**The effective hole mass of crystals that contain lithium and the search for a target value**

In this section I try to find which of 12 crystals that contain lithium has an effective hole mass of 1.335 mₑ to within 0.040 mₑ, calculating the effective hole mass of one candidate after another with r2SCAN in VASP 6.6.1.

For each of the candidates, the minimum direct gap had already been calculated previously, and the values are listed below.

\begin{tabular}{lrr}
\hline
candidate & structure & minimum direct gap (eV) \\
\hline
LiInTe2 & R3m & 0.365 \\
LiAuCl2 & R-3m & 1.935 \\
Li2HgI4 & I-4 & 2.470 \\
Li2S3 & Cmc2\_1 & 2.345 \\
LiRePb2O6 & Fm-3m & 1.705 \\
Li3SbS4 & I-43m & 2.321 \\
LiTaO3 & Fd-3m & 3.630 \\
Cs2LiSbI6 & Fm-3m & 2.434 \\
LiTa2AgO6 & Cmmm & 1.934 \\
LiYSeO & P3m1 & 2.256 \\
Li2TaNbO6 & R-3 & 3.438 \\
CsLiSn4Cl10 & I422 & 3.325 \\
\hline
\end{tabular}

Since earlier results for crystals that contain lithium show that a larger minimum direct gap generally comes with a larger effective hole mass, this was used as a guide in the search. I started with LiYSeO, and its effective hole mass comes out as 0.634 mₑ. Since the result is too low, I chose a crystal with a larger minimum direct gap next, namely LiTaO3 (3.630 eV), and it gives 1.308 mₑ. Since this result lies within the tolerance, this crystal is the one being looked for, and the search was complete after two runs.